# Finding the biaxial strain in the (0001) plane that gives Mg2ZnO3 (P-3m1) a set density

Search over biaxial strain in the (0001) plane for Mg2ZnO3 (P-3m1): the density should come to 4.960 g/cm³ within 0.010 g/cm³. Calculations: LDA, CP2K. Only the settings -2, -1, 0, +1 and +2 % are open for runs.

Initial setting +2 % gives 4.670 g/cm³.

Current value: too low. It is known that stretching a crystal usually lowers its density. This points to 0 % as the next setting, and it gives 4.808 g/cm³.

The last two points put the target near -2.2 % on a straight line. Run at -2 %, the nearest available, gives 4.954 g/cm³.

This is within the tolerance, so the search ends.